For AlCo (R-3m), which biaxial strain in the (0001) plane brings the in-plane stress to 2.62 GPa, within 0.30 GPa? We calculate it with PBE, using VASP. The available runs are at -1, -0.5, +0.5 and +1 % only.

Starting from +0.5 %, we obtain 1.36 GPa.

The current value is too low, and more stretching needs more tensile stress. So the next run uses +1 %. The result is 2.63 GPa.

This is close enough to 2.62 GPa, within the tolerance. The search ends after two runs.

Exactly 2.62 GPa lies, by interpolation, at about +0.996 %.